This section determines the pressure at which the lattice parameter a of ZrTaWN3 (P3m1) reaches 3.0583 Å, within 0.0030 Å. The question is answered by calculations with PBEsol in GPAW. Results can be obtained at 0, 5, 10 and 20 GPa, and at no other settings.

A first calculation is carried out at 5 GPa and returns 3.0992 Å. The result so far is too high. The relation that pressure usually shortens the lattice parameters determines the side on which the search continues, and the calculation at 20 GPa yields 3.0573 Å. This value lies within the tolerance, and the search concludes. The exact target of 3.0583 Å would, according to interpolation between the runs, be attained at about 19.64 GPa.